For Sn (diamond), the question is what biaxial strain in the (111) plane gives a density of 5.614 g/cm³, within 0.009 g/cm³. Runs at different settings were calculated in tblite with GFN1-xTB. No settings other than -1, 0, +1 and +2 % can be used in the calculations.

Starting at 0 %, the calculated value is 5.725 g/cm³. The current result is too high. From physics it is known that stretching a crystal usually lowers its density. Following this, the next run used +1 % and gave 5.665 g/cm³.

A linear estimate from the last two runs gives about +1.9 %. The next run is therefore made at +2 %, the nearest available setting, and gives 5.609 g/cm³. This meets the target of 5.614 g/cm³ within the tolerance, and the search ends.

For reference, the runs described so far are summarised below in the order in which they were done.

```
strain (%)	density (g/cm³)
0	5.725
1	5.665
2	5.609
```